## GaAs (zinc blende): matching a target mean nearest-neighbour distance through the strain along [001] under uniaxial stress

Our goal was a mean nearest-neighbour distance of 2.4590 Å, within 0.0009 Å, for GaAs (zinc blende). The question was which strain along [001] under uniaxial stress gave this, and we found out by calculation with r2SCAN in VASP. We could only run calculations at 0, +1.5, +3 and +4.5 %, so we limited the search to these settings.

We started at 0 % and got 2.4540 Å. We were too low at this stage. Since stretching a crystal usually moves its atoms apart, we moved to +3 %, on the side that should correct this. That run gave 2.4652 Å.

The last two runs defined a straight line, which met the target at about +1.3 %. We chose +1.5 % as the nearest setting, and it gave 2.4593 Å. With 2.4593 Å at +1.5 %, we had reached the target of 2.4590 Å. The search took three runs.